# Adjusting the share of Sb replaced by As to give AlGaIn2Sb4 (Pmm2) a chosen longitudinal speed of sound

Here I looked for the share of Sb replaced by As that gives AlGaIn2Sb4 (Pmm2) a longitudinal speed of sound of 4.419 km/s, allowing a deviation of 0.030 km/s. All runs used LDA in VASP. Keep in mind that we can only run the calculations at 0, 25, 50, 75 and 100 %, so the answer has to be one of those settings.

I started at 50 %, which gives 4.186 km/s.

This is below the target. With only one point it is not clear in which direction to move, so I tried 75 % next, which gives 4.424 km/s.

This result is within the tolerance, which ends the search.

An interpolation between the runs puts exactly 4.419 km/s at about 74.5 %.